Which of 10 crystals that contain carbon has a minimum direct gap of 0.41 eV, within 0.10 eV? The minimum direct gap is determined for one candidate at a time with Quantum ESPRESSO 7.5 using PBEsol. For all candidates the mean atomic mass is available in advance, as the following table shows.

| candidate | structure | mean atomic mass (u) |
|---|---|---|
| MgB2C2 | P-3m1 | 14.0 |
| Se2C | Ima2 | 56.7 |
| Ti2Si3C5 | P3m1 | 24.0 |
| SiPbC2 | P-4m2 | 64.8 |
| TiC | zinc blende | 29.9 |
| Si5PbC6 | P3m1 | 35.0 |
| Ge2CO6 | C2 | 28.1 |
| Si5CN8 | I-4 | 18.9 |
| Ba2Na2CS | P-6m2 | 60.8 |
| ZrSi2C3 | P6_3mc | 30.6 |

Earlier results for crystals that contain carbon point to a common trend: where the mean atomic mass is higher, the minimum direct gap is mostly smaller. This relation guided the choice of candidates.

ZrSi2C3 is taken as the first candidate and yields 0.59 eV. As the result exceeds the target, the search turns to a crystal with a higher mean atomic mass, namely Si5PbC6 (35.0 u), and obtains 1.01 eV. Against expectation, Si5PbC6 takes the search further from the target, showing that the mean atomic mass does not account for everything. Because the last value is too high, Ba2Na2CS is chosen next for its higher mean atomic mass of 60.8 u, yielding 0.42 eV. This crystal is therefore the one that was sought, and the search ended there.